# Looking for the right ionisation energy among films with (010) faces

Calculations with PBEsol in Quantum ESPRESSO are made one candidate at a time, to find which of 11 films with (010) faces has an ionisation energy of 4.946 eV, within 0.080 eV. As a starting point, here is the band gap of each candidate from earlier calculations.

| candidate | crystal structure | film | band gap (eV) |
|---|---|---|---|
| MgZn2Se3(010) | Imm2 | 6.1 Å | 2.081 |
| CdHg2Te3(010) | Imm2 | 6.9 Å | 1.005 |
| SiSnSeO3(010) | – | 9 Å, Se at the surface | 0.677 |
| Cs2HfS3(010) | P2_1/m | 3.9 Å | 2.480 |
| PdSeS(010) | P2_1/c | 5.8 Å | 0.531 |
| NbAlO4(010) | P2_12_12 | 4.9 Å | 2.612 |
| Sc5GaN6(010) | C2/m | 14.1 Å | 0.449 |
| Al2GaN3(010) | – | 14 Å, Al at the surface | 2.292 |
| Al2Ga3AsP4(010) | Cm | 7.8 Å | 1.136 |
| AlIn2P3(010) | Cc | 6.1 Å | 0.533 |
| TaAlO4(010) | C2/c | 5.0 Å | 3.116 |

Guided by earlier results for films with (010) faces, the search relies on the finding that those with a larger band gap mostly show a higher ionisation energy.

The search starts with SiSnSeO3(010), which gives 5.498 eV.

Above the target, then. Next in line is Sc5GaN6(010), chosen for its smaller band gap of 0.449 eV, and it gives 3.485 eV.

Going by a straight line through the last two results, the target should sit at a band gap of about 0.614 eV. Next comes AlIn2P3(010) (0.533 eV), giving 5.408 eV.

Too high, then. Next is PdSeS(010), whose band gap of 0.531 eV is smaller, and it yields 5.212 eV.

After four runs, the search ends without a match. Judging by the results so far and the rule that steered the search, the crystal being sought should have a band gap between 0.449 eV and 0.531 eV, yet none of the untried candidates falls in that range. The nearest result came from PdSeS(010), at 5.212 eV.